Finding the biaxial strain in the (100) plane that gives AlTlSe2 (I4/mcm) the wanted minimum direct gap

We need the biaxial strain in the (100) plane that brings the minimum direct gap of AlTlSe2 (I4/mcm) to 0.330 eV, within 0.005 eV. Runs are made with PBEsol in GPAW. The run grid is fixed at 0, +0.75, +1.5 and +2.25 %. Points between these settings cannot be run.

We begin at 0 % and get 0.300 eV.

The first run used a setting at the end of the range. Its result was too low. Only settings on one side remain. The next run uses +1.5 %. It gives 0.368 eV.

A linear estimate puts the target near +0.66 %. The run at +0.75 %, the nearest available, gives 0.332 eV.

The target was 0.330 eV. This result is within the tolerance, so the search stops.